Picking one of the crystals with the rock-salt structure by its mean nearest-neighbour distance

The goal is to find which of 12 crystals with the rock-salt structure has a mean nearest-neighbour distance of 2.931 Å, within 0.040 Å. The mean nearest-neighbour distance is calculated with TPSS in VASP, one candidate at a time.

The following table gives the mean atomic mass of each candidate, which is already known.

| candidate | mean atomic mass (u) |
|---|---|
| ScS | 38.5 |
| BaO | 76.7 |
| PbS | 119.6 |
| CeS | 86.1 |
| InAs | 94.9 |
| TiN | 30.9 |
| PbSe | 143.1 |
| HfN | 96.2 |
| ZrN | 52.6 |
| YBi | 148.9 |
| KI | 83.0 |
| YAs | 81.9 |

We use a trend to guide the search. For crystals with the rock-salt structure, earlier results link a higher mean atomic mass to a larger mean nearest-neighbour distance in most cases. For the first run, I chose KI. Its calculated mean nearest-neighbour distance is 3.617 Å. This is too high. The next choice is ScS, which has a lower mean atomic mass of 38.5 u. Its result is 2.606 Å. A linear estimate from the last two results gives a mean atomic mass of about 52.8 u. The closest remaining candidate is ZrN, at 52.6 u. Its result is 2.296 Å. With ZrN, the search moved in the wrong direction. This goes against the rule of thumb. Other things besides the mean atomic mass must matter. The next step follows. Since the value is too low, the search moves to a higher mean atomic mass. The next candidate is YAs, with 81.9 u. It gives 2.909 Å. This crystal meets the target. No further candidates need to be checked.